This entry looks for the pressure at which La (hcp) has a lattice parameter c of 5.88 Å, within 0.02 Å. The runs use PBE in GPAW. No setting other than 0, 2, 4 and 8 GPa is open for a run.

The first run, at 2 GPa, gives 5.98 Å.

The last result was too high. The choice of the next setting follows from the fact that pressure usually shortens the lattice parameters. That setting is 8 GPa. It yields 5.73 Å.

By a straight line through the last two results, the target lies at about 4.4 GPa. 4 GPa is the nearest setting that can be used. It gives 5.89 Å.

This is within the tolerance of the target. The search ends.

The table below lists every run in chronological order.

```
pressure (GPa)  c (Å)
2                5.98
8                5.73
4                5.89
```